To find the biaxial strain in the plane normal to [001] at which Mo3Te4 (R-3) had a volume per atom of 25.35 Å³, within 0.03 Å³, a series of PBEsol calculations was run in the unnamed plane-wave code. Runs were possible at 0, +0.87, +3.91 and +4.5 % and at no intermediate or further settings.

The first value obtained, at 0 %, was 24.70 Å³. The result up to this point had been too low. As stretching a crystal usually gives it more volume, +3.91 % lay on the side that should correct this, and it gave 25.25 Å³. A linear estimate from the last two runs put the target at about +4.62 %, so the next run was made at the nearest available setting, +4.5 %. It gave 25.33 Å³. The result lay within the tolerance of the target, so the search for 25.35 Å³ was complete after three runs.